For 14 crystals of three elements, the density is calculated successively with PBEsol in VASP 6.6.1 until one is found with a value of 8.48 g/cm³, within 0.40 g/cm³. Each candidate's mean atomic mass has been determined previously and is shown below.

```
candidate  structure  mean atomic mass (u)
HfCrFe2       P4/mmm                    86
Ta8CN7            Pm                    97
KGaO2           R-3m                    35
In3AgAu2        P3m1                   141
LaNi4Cu        P-6m2                    73
Al2SiO5         Cmcm                    20
Nb5CrGa2       P-4m2                    82
SnSiO4          C2/c                    35
Ti10CuSn6      P-31m                    74
Hf4Se3S5          Cm                    93
Co4NiPt2        C2/m                    98
VAlB            Cmcm                    30
Ti2FeS4         C2/m                    40
CuPdSn2        P-3m1                   102
```

For crystals of three elements, the mean atomic mass and the density have been found to rise together in most cases, which informs the selection of the next candidate.

The first candidate is KGaO2, and its density comes out at 4.83 g/cm³. This result is too low, so a crystal with a higher mean atomic mass is taken next: LaNi4Cu, whose mean atomic mass is 73 u. It gives 8.70 g/cm³. The result matches the target of 8.48 g/cm³, so this crystal is the one sought, found after two runs.